The thickness of a film with (110) faces at which Mg2C (antifluorite) reaches the wanted electron affinity

You wanted to know what thickness of a film with (110) faces brings the electron affinity of Mg2C (antifluorite) to 2.428 eV, give or take 0.020 eV. I ran TASK calculations in VASP to find out. The crystal structures themselves come from an earlier relaxation with r2SCAN. We can run at 3.8, 7.7, 11.5 and 15.3 Å, but not at anything in between or beyond those.

The first run, at 3.8 Å, gave 2.827 eV. The first run used a setting at one end of the range, and its result was too high. That leaves only the settings on one side, so I tried 11.5 Å next, which gave 2.545 eV. Since the value moved towards the target without reaching it, I carried on in the same direction to 15.3 Å, which gave 2.431 eV. So 15.3 Å does the job, giving 2.431 eV against the target of 2.428 eV, and it took three runs.